Among crystals that contain aluminium, a crystal with the wanted density

The question for this entry: which of 14 crystals that contain aluminium has a density of 6.44 g/cm³, within 0.20 g/cm³? We calculate the density with rev-vdW-DF2 in VASP, one candidate at a time. Each candidate's mean atomic mass is known in advance and given below.

| candidate | structure | mean atomic mass (u) |
|---|---|---|
| AlB4AsN4 | Cm | 20.12 |
| Ti3AlC | Pm-3m | 36.52 |
| Al2PI | P-6m2 | 52.96 |
| AlSb2PTe5 | P3m1 | 104.39 |
| La2AlFeO6 | Pmmm | 45.66 |
| AlBAs2 | P-62m | 46.91 |
| Sc6Al2O | Fm-3m | 37.74 |
| BeAl | WC type | 18.00 |
| LaAl3Hg | I4mm | 84.09 |
| AlGe2BiS5 | P3m1 | 60.17 |
| AlInPBr | P4mm | 63.17 |
| AlGaB2Sb4 | Pmm2 | 75.67 |
| AlGaBP3 | Cm | 33.41 |
| AlB7N8 | Pmm2 | 13.42 |

Among crystals that contain aluminium, a higher mean atomic mass mostly goes with a higher density, according to earlier results. This tells us where to look first.

First up is AlB7N8, with a result of 2.36 g/cm³.

Below target, so we go to LaAl3Hg, whose mean atomic mass is higher at 84.09 u. Result: 6.41 g/cm³.

This is close enough to the target of 6.44 g/cm³, and the search ends with this crystal after two runs.